The task is to find the biaxial strain in the (0001) plane that brings the strain normal to the plane of ZnAu4 (R-3m) to 1.549 %, within 0.300 %. Each run uses PBE in VASP. Only the settings -2.4, -1.2, +1.2 and +2.4 % are available for this search.

Starting at +2.4 %, the calculation gives −3.358 %. So far the result is too low, and a crystal that is stretched in a plane usually gets thinner across it. The next run therefore uses −1.2 % and yields 1.357 %. This lies within the tolerance, so the search stops here.